Find, with PET-OMat-S in UPET 0.3.1, the thickness of a film with (001) faces that gives CoCu (Pmmn) a mean nearest-neighbour distance of 2.4495 Å within 0.0006 Å. The calculations can be run at 5, 10, 15 and 20.1 Å and at no other setting.

At 10 Å: 2.4464 Å. Too low, so a probe at 20.1 Å follows and gives 2.4513 Å. The target lies between the results at 10 Å and 20.1 Å, so 15 Å comes next and gives 2.4497 Å. This lies within the tolerance. Done after three runs.